Which of 8 crystals that contain germanium has a formation energy of −0.31 eV/atom, within 0.06 eV/atom? The formation energy is calculated with PBEsol in VASP 6.6.1, one candidate at a time.

Each candidate is listed below with its known mean atomic mass.

| candidate | mean atomic mass (u) |
|---|---|
| Zr2SiGeS2 (P-4m2) | 58 |
| HgGeTeSe (P4/mmm) | 120 |
| CuGe (P2_13) | 68 |
| Si5Ge5PbC (Cm) | 60 |
| Cd2SiGeP4 (I-4) | 56 |
| CuAgGeS3 (Cm) | 57 |
| Ge2Sn2Se3S5 (Cm) | 65 |
| HfTi2GeO8 (Pmmm) | 40 |

Among crystals that contain germanium, earlier results link a higher mean atomic mass to a higher formation energy in most cases. This guides the search.

1. We start with CuGe. The calculated formation energy is 0.17 eV/atom.
2. This lies above the target. We therefore try CuAgGeS3, whose mean atomic mass is lower, at 57 u. Its result is −0.29 eV/atom.

The crystal matches the target within the tolerance. The search ends.